Which biaxial strain in the (001) plane brings P3N5 (Imm2) to the desired minimum direct gap

The task was to determine the biaxial strain in the (001) plane that brings the minimum direct gap of P3N5 (Imm2) to 3.09 eV within 0.01 eV. I used LDA in VASP for this. Runs are possible only at the following settings: -3.6, -2.4, -1.2 and 0 %.

The first run, at 0 %, gave 3.14 eV. With the extreme setting of the first run giving too high a result, every remaining candidate lay on a single side of it. Of these, −2.4 % was tried next, and the calculation returned 3.03 eV.

Drawing a straight line through the last two results, one arrives at about −1.1 %. The closest setting available is −1.2 %, and it gave 3.09 eV. As this is within the tolerance, no further runs were needed. The search took three runs in total.